The volume per atom of AlPt3 (Cu3Au type) should come to 15.06 Å³, give or take 0.01 Å³. We vary the strain along [110] under uniaxial stress and compute the volume per atom with EAM in LAMMPS 22 Jul 2025. The available settings are -1.5, 0, +1.5 and +3 %. No other settings can be run.

A first calculation at 0 % returns 15.01 Å³.

The value so far is too low. Since stretching a crystal usually gives it more volume, the next setting is +1.5 %. It gives 15.07 Å³.

That matches 15.06 Å³ within the tolerance, and the search is done.